### Screening crystals that contain nitrogen for a wanted shear modulus

Goal: among 11 crystals that contain nitrogen, find one with a shear modulus of 60.32 GPa (tolerance 6.00 GPa). Each candidate is calculated separately in UPET 0.3.1 at the PET-OMat-S level.

Earlier calculations give the formation energy of each candidate:

```
candidate    structure  formation energy (eV/atom)
Ti3Si3N8           P-6                       −1.17
YInN2               Pm                       −0.77
AlB5P2N4            Cm                       −0.53
TiAlN2          P4/mmm                       −1.36
Ti2VCN2          P-3m1                       −1.24
HfWCN              R3m                       −0.71
Ga2InAsN2         P3m1                       −0.09
AlN        zinc blende                       −1.45
Na2AgN          P4/mmm                        0.18
Hf3Si3N8          R-3m                       −1.08
HfW2MoN4            Pm                       −0.68
```

Guide for the choice: in earlier results for crystals that contain nitrogen, a higher formation energy mostly comes with a lower shear modulus.

First candidate: Ga2InAsN2, with a shear modulus of 39.76 GPa.

To bring the value up, HfW2MoN4 is chosen (formation energy −0.68 eV/atom, lower). Result: 177.41 GPa.

The result is above target. Next comes AlB5P2N4, whose formation energy is higher at −0.53 eV/atom, and it gives 65.48 GPa.

This is the crystal that was looked for, so the search stops here.